Which of 11 crystals that contain silicon has a minimum direct gap of 5.687 eV, within 0.200 eV? We calculate minimum direct gap for one candidate at a time, at the PBEsol level with the unnamed code. The table below lists the formation energy of each candidate, known from earlier calculations.

\begin{tabular}{lr}
\hline
candidate & formation energy (eV/atom) \\
\hline
Zr2SiGeO8 (Cmm2) & -2.7342 \\
Si5GeN8 (I-4) & -0.9605 \\
SiGe5N8 (I-4) & -0.2759 \\
Cd2Si2Sb3P (C2) & 0.0340 \\
Si3GeO8 (P1) & -2.5142 \\
Al2SiO5 (Cmcm) & -2.9323 \\
SiO2 (P6\_322) & -2.8494 \\
ZrHfSiGeO8 (I-4) & -2.9137 \\
Mg4Si2GeSnN8 (P1) & -0.8879 \\
Si3Sn2 (Cm) & 0.1182 \\
TiSi3Sn2O12 (P2) & -2.3669 \\
\hline
\end{tabular}

Among crystals that contain silicon, a higher formation energy has mostly gone with a smaller minimum direct gap in earlier results. The choice of candidates follows this trend.

The first candidate, Zr2SiGeO8, gives a minimum direct gap of 2.533 eV. Next is ZrHfSiGeO8, whose formation energy of −2.9137 eV/atom is lower. Its result is 4.464 eV. Since the value is too low, Al2SiO5 is tried next, having a lower formation energy of −2.9323 eV/atom. It yields 5.604 eV. The result matches the target of 5.687 eV, so this crystal is the one sought.